## Searching among point defects in crystals that contain nitrogen for a given substitution energy

Among 13 point defects in crystals that contain nitrogen, we seek one with a substitution energy of 5.120 eV (within 0.200 eV). Candidates are calculated singly, with PET-OMat-S in UPET, until one meets this.

Previous calculations provide the change in volume per atom of each candidate, and the table below gathers them together.

| candidate | crystal structure | defect | change in volume (%) |
|---|---|---|---|
| MoN | P6_3/mmc | W-doped, −0.8% biaxial strain in the (0001) plane, cell of 32 atoms | 0.12 |
| Zr2TiN3 | P2/m | Pb-doped, cell of 24 atoms | 3.24 |
| VWN2 | Pmm2 | Sb-doped, cell of 32 atoms | 2.53 |
| Hf2Ti2NbN5 | R3m | W-doped, cell of 40 atoms | −0.43 |
| Si3Ge2SnN8 | C2 | Ga-doped, cell of 28 atoms | 2.34 |
| ScAl2InN4 | I-4 | Sn-doped, cell of 32 atoms | −0.36 |
| HfTi3CN | Amm2 | W-doped, cell of 24 atoms | −1.90 |
| NaNO3 | R-3c | Ca-doped, cell of 40 atoms | −0.01 |
| TiSiN2 | R-3m | Mo-doped, cell of 28 atoms | 0.68 |
| AlGaB2N4 | Cm | Mg-doped, cell of 32 atoms | 0.78 |
| Hf3N2 | R-3m | W-doped, cell of 35 atoms | −1.24 |
| NbN | WC type | Ta-doped, cell of 36 atoms | −0.08 |
| HfN | rock salt | As-doped, cell of 54 atoms | 2.63 |

Since earlier results for point defects in crystals that contain nitrogen show the substitution energy mostly to be higher when the change in volume per atom is larger, the candidates are chosen with this in mind.

For the first candidate, W-doped Hf2Ti2NbN5, the substitution energy comes out at 2.021 eV.

The result is below the target. We therefore move to a larger change in volume per atom and take Ga-doped Si3Ge2SnN8 (2.34 %), which gives 2.764 eV.

That is too low, so the next candidate is a crystal with a larger change in volume per atom: As-doped HfN, whose change in volume per atom is 2.63 %. It gives 5.099 eV.

This crystal meets the requirement, and the search is complete.